A target mean nearest-neighbour distance among crystals that contain niobium

Which of 9 crystals that contain niobium has a mean nearest-neighbour distance of 2.06 Å, within 0.02 Å? The mean nearest-neighbour distance is calculated with SCAN in VASP 6.6.1, one candidate at a time. The mean atomic mass of every candidate is known beforehand:

```
candidate  structure  mean atomic mass (u)
NbW2MoC4        Pmm2                    76
Nb2Mo3          C2/m                    95
TaNb3N4         Pmm2                    64
LiNbO3           R-3                    30
NbAs       rock salt                    84
NbO2            Pa-3                    42
KLiTaNbO6         R3                    42
NbB2          P6/mmm                    38
NbCu3Se4       P-43m                    75
```

For crystals that contain niobium, earlier results show that the mean nearest-neighbour distance is mostly larger where the mean atomic mass is higher. This helps in choosing which candidate to try. For a start, NbB2 is taken. Its mean nearest-neighbour distance is 2.00 Å. Since the value is too low, NbO2 is chosen next for its higher mean atomic mass, 42 u. It gives 2.06 Å. The result meets the target value 2.06 Å. This crystal is the one sought, found after two runs.